The aim here is to find the biaxial strain in the (001) plane at which the mean nearest-neighbour distance of Li2Al3AgO6 (C2/m) comes to 1.984 Å, within 0.001 Å. Each step is a MACE-MPA-0 calculation run in MACE. Calculations are available only at -2.4, -1.6, -0.8 and 0 %, so the answer has to be one of these settings.

The first run, at 0 %, gives 1.996 Å. Because stretching a crystal usually moves its atoms apart and the current value is too high, the search moves to −0.8 %. The result there is 1.993 Å. Still short of the target, we push on to −1.6 %, where the result is 1.984 Å. This lies within the tolerance, so 1.984 Å counts as reached after three runs in total.

All of the calculations mentioned so far appear below, listed in the order in which they were run.

```
strain (%)  mean nearest-neighbour distance (Å)
0                                         1.996
−0.8                                      1.993
−1.6                                      1.984
```